# Films with (100) faces that contain germanium: picking a crystal with the desired work function

There are 11 films with (100) faces that contain germanium to choose from, and the goal is a work function of 4.521 eV within 0.030 eV. Candidates are calculated in turn with PBE in VASP.

Here is the mean nearest-neighbour distance of each candidate, taken from earlier calculations:

```
candidate,crystal structure,film,mean nearest-neighbour distance (Å)
Fe2SiGe(100),P2_1,4.6 Å,2.337
ZrHfGe2(100),Pmmn,7.9 Å,2.728
NiIrGe2(100),Pmn2_1,3.6 Å,2.415
Ni2SiGe(100),Pmn2_1,5.1 Å,2.287
Co3PtGe4(100),–,"11 Å, Pt at the surface",2.370
Ir2SiGe(100),P2_1,4.8 Å,2.466
ZrTiSi2Ge2(100),C2,4.4 Å,2.507
Ge4Sn3Pb(100),–,"11 Å, Pb at the surface",2.764
Ti2Si3Ge(100),C2,4.2 Å,2.467
Ti2Ni2SiGe(100),Pmn2_1,7.4 Å,2.385
TiGe2(100),Fddd,6.3 Å,2.568
```

The choice follows a trend seen in earlier results for films with (100) faces that contain germanium: those with a larger mean nearest-neighbour distance mostly have a smaller work function.

For TiGe2(100), the first candidate, the result is 4.035 eV. Since the value falls short, a candidate with a smaller mean nearest-neighbour distance comes next. That is Ti2Ni2SiGe(100) (2.385 Å), which gives 4.418 eV. A straight line through the last two results puts the target at a mean nearest-neighbour distance of about 2.336 Å. Of the remaining candidates, Fe2SiGe(100) comes closest with 2.337 Å, and it gives 4.467 eV. The result is below the target, so I moved to a crystal with a smaller mean nearest-neighbour distance, namely Ni2SiGe(100) at 2.287 Å. It gives 4.511 eV. That result is within the tolerance of the target, so this is the crystal the search was after.